Which of 12 crystals of space group P4/mmm that contain oxygen has a density of 10.013 g/cm³, within 0.200 g/cm³? We calculated the density with LDA in the unnamed code, one candidate at a time. The candidates and their previously known mean atomic mass are as follows.

| candidate | mean atomic mass (u) |
|---|---|
| Li2TaNbO6 | 38 |
| Sr2TiNbO6 | 41 |
| Sr3MgFe2O6 | 41 |
| LuSc2BiO6 | 57 |
| Sr2HfNbO6 | 54 |
| ReMoO6 | 47 |
| Zr3SiO8 | 36 |
| InAuO2 | 86 |
| Sr3Fe2CoO6 | 44 |
| GaAuO2 | 75 |
| Sr2RuPbO6 | 58 |
| LaLuAl2O6 | 46 |

Earlier results for crystals of space group P4/mmm that contain oxygen show that those with a higher mean atomic mass mostly have a higher density. This trend was used to guide the choice among the candidates. The search started with Sr3MgFe2O6, whose density comes out as 5.479 g/cm³. Since the result is too low, InAuO2, whose mean atomic mass is higher at 86 u, was calculated next, giving 10.293 g/cm³. Since the result is too high, Sr2RuPbO6, whose mean atomic mass is lower at 58 u, was calculated next, giving 7.262 g/cm³. As the result falls short of the target, we turned to a crystal with a higher mean atomic mass, namely GaAuO2 (75 u), which yields 9.924 g/cm³. With the tolerance met, this crystal is identified as the one sought.